### Finding the biaxial strain in the (11-20) plane at which Pr2O3 (P-3m1) reaches a target density

We sought the biaxial strain in the (11-20) plane at which the density of Pr2O3 (P-3m1) reaches 7.84 g/cm³, within 0.01 g/cm³, using PBEsol calculations in VASP 6.6.1. Within this study, runs can be made at -3.6, -2.4, -1.2 and 0 % and at no other setting.

Our initial setting of 0 % gives 7.55 g/cm³.

At this stage the result was too low. It is known that stretching a crystal usually lowers its density, so -2.4 % was chosen next, giving 7.75 g/cm³.

At -3.6 %, the setting closest to the linear estimate of -3.5 %, the result is 7.84 g/cm³.

No further settings were tried, as this value falls within the tolerance. The search thus required three runs.

All calculations from this search appear in the following table, in the order in which they were run.

| strain (%) | density (g/cm³) |
|---|---|
| 0 | 7.55 |
| -2.4 | 7.75 |
| -3.6 | 7.84 |